Here's a search for the biaxial strain in the (001) plane at which VBe12 (I4/mmm) has a strain normal to the plane of -0.29 % (tolerance 0.03 %). All runs are PET-OMat-S, done in UPET 0.3.1. For reference, the setup only allows runs at -1, -0.5, +0.5 and +1 %.

First run: -1 %, giving 0.27 %. As the value is too high and a crystal that is stretched in a plane usually gets thinner across it, the search shifts to +0.5 %. That run gave -0.14 %. Going by a straight line through the previous two points, the target should be near +1.05 %. At +1 %, the nearest setting on offer, the result is -0.28 %. That's within the tolerance, so the search is done.